Target: a band gap of 1.2 eV within 0.1 eV. Candidates: 11 crystals that contain zinc. Calculations: RPBE, VASP, one at a time. The geometries used here come from a relaxation with PBEsol.

Candidates and their known mean atomic mass:

```
candidate           mean atomic mass (u)
ZnSiO3 (Imm2)                      28.29
ZnCdSnO4 (Pmc2_1)                  51.50
ZnCdF4 (Cmmm)                      42.30
ZnCu3 (Pmmm)                       64.00
ZnHgTeSe (R3m)                    118.14
ZnSiO3 (R-3)                       28.29
Cs2Zn3GeAs4 (C222)                 83.43
ZnCdTeSe (R3m)                     96.09
Zn2TeSe (P-4m2)                    84.33
ZnCdSn2O6 (R3)                     51.12
Zn2HgSe3 (Imm2)                    94.71
```

Among crystals that contain zinc, a higher mean atomic mass has mostly gone with a smaller band gap in earlier results. The choice of candidate follows this trend.

Run 1, ZnSiO3 (R-3): 4.0 eV.

Too high, so a crystal with a higher mean atomic mass is next: Zn2TeSe, with mean atomic mass 84.33 u. It gives 1.2 eV.

This meets the target of 1.2 eV, so the search ends with this crystal.